At which strain along [0001] under uniaxial stress does SiO2 (P3_221) have a volume per atom of 12.751 Å³, within 0.020 Å³? We answer this question with WC calculations in GPAW 26.7.0. Our runs are limited to the settings -2, -1, 0, +1 and +2 %.

We start at 0 % and obtain 12.950 Å³.

The current value is too high, and stretching a crystal usually gives it more volume. The next setting is therefore -1 %. It returns 12.847 Å³.

From a linear estimate based on the last two runs, we expect the target near -1.9 %. We run at -2 %, the closest available setting, and obtain 12.754 Å³.

This lies within the tolerance of the target, so the search ends after three runs.